### Searching among films with (11-20) faces for a wanted surface energy

Calculations with PBE in VASP 6.6.1 are used to identify which of 10 films with (11-20) faces reaches a surface energy of 0.592 J/m², within 0.040 J/m², by taking the candidates one at a time.

Before the search begins, it helps to recall the mean nearest-neighbour distance of each candidate, which earlier calculations have already provided. These values are given in the following table.

```
candidate          crystal structure   film  mean nearest-neighbour distance (Å)
Ag3Au(11-20)                    R-3m  8.8 Å                               2.8536
MgCd2Te2Se(11-20)               P3m1  4.5 Å                               2.6670
Al3GaSb2P2(11-20)                R3m  6.2 Å                               2.4830
GaInN2(11-20)                   P3m1  6.8 Å                               1.9614
Si3C(11-20)                      R3m  5.1 Å                               1.9860
SiC3(11-20)                      R3m  8.5 Å                               1.5901
Cd5SeS4(11-20)                   R3m  4.2 Å                               2.4964
SrAlCdSi2(11-20)                P3m1  6.5 Å                               2.6140
Al3SbAsP(11-20)                 P3m1  8.2 Å                               2.4451
AlCuNCl(11-20)                  P3m1  6.5 Å                               1.9576
```

For films with (11-20) faces, earlier results suggest that the mean nearest-neighbour distance and the surface energy tend to move in opposite directions: a larger mean nearest-neighbour distance mostly comes with a lower surface energy. This guides the choice of candidates.

For the first candidate, SiC3(11-20), the surface energy is found to be 1.957 J/m². Because the last value is too high, the next candidate should have a larger mean nearest-neighbour distance. MgCd2Te2Se(11-20), at 2.6670 Å, is chosen and yields 0.199 J/m². If the last two results are joined by a straight line, the target falls at a mean nearest-neighbour distance of about 2.4263 Å. The nearest candidate still available is Al3SbAsP(11-20), at 2.4451 Å, with a result of 0.575 J/m². Al3SbAsP(11-20) meets the target with 0.575 J/m², after three runs in all.